Tuning the lattice parameter a of HfRhGe (P-62m) by pressure

We ask at which pressure the lattice parameter a of HfRhGe (P-62m) reaches 6.516 Å, within 0.004 Å. r2SCAN calculations in GPAW 26.7.0 answer this. Calculations are available only at 0, 2, 4, 6 and 8 GPa.

We start at 0 GPa. This gives 6.584 Å. The current result is too high. It is known that pressure usually shortens the lattice parameters. The search therefore moves to 4 GPa, which gives 6.539 Å. Drawing a straight line through the last two results points to about 6.0 GPa. At the nearest setting, 6 GPa, the result is 6.518 Å. It matches the target of 6.516 Å within the tolerance. No further runs are needed.